For Ge (P6_3/mmc), which biaxial strain in the (0001) plane brings the density to 5.428 g/cm³, give or take 0.020 g/cm³? We find out by running LDA in CP2K 2026.2. Calculations can be done at 0, +1.2, +2.4 and +3.6 % and at no other settings.

We start at 0 % and get 5.528 g/cm³. We are too high at the moment. Recall that stretching a crystal usually lowers its density. Following that, we try +2.4 % next, which gives 5.306 g/cm³. A straight line through the last two runs reaches the target at about +1.1 %. The nearest available setting is +1.2 %, and it gives 5.415 g/cm³. This lands close enough to 5.428 g/cm³, and we stop.